Among 10 films that contain ruthenium, I'm looking for one whose surface energy comes to 2.73 J/m², within 0.05 J/m². Method: r2SCAN in the unnamed code, one candidate per run.

For each candidate, the mean nearest-neighbour distance from earlier calculations is as follows.

```
candidate,crystal structure,film,mean nearest-neighbour distance (Å)
RuO2(110),Pa-3,5.1 Å,1.88
RuPSe(010),P2_1/c,11.8 Å,2.34
Al5Co4Ru(110),P4/mmm,8.1 Å,2.42
Al3CuRu2(101),P4/mmm,11.4 Å,2.50
Al2Ru(100),Fddd,8.2 Å,2.49
RuP4(001),P-1,11.6 Å,2.22
TaNb4Ru5(100),C2/m,13.2 Å,2.60
NbRuSb(110),half-Heusler,10.9 Å,2.57
Al5CoRu4(101),P4/mmm,11.6 Å,2.50
TiRu2Si(110),Heusler,14.7 Å,2.54
```

The choice leans on earlier results for films that contain ruthenium, where a larger mean nearest-neighbour distance has mostly meant a higher surface energy.

First candidate: Al2Ru(100). Its surface energy comes out at 2.60 J/m². That's too low, so next is a crystal with a larger mean nearest-neighbour distance: TiRu2Si(110), at 2.54 Å. It gives 2.70 J/m². TiRu2Si(110) meets the target of 2.73 J/m² with 2.70 J/m², after two runs.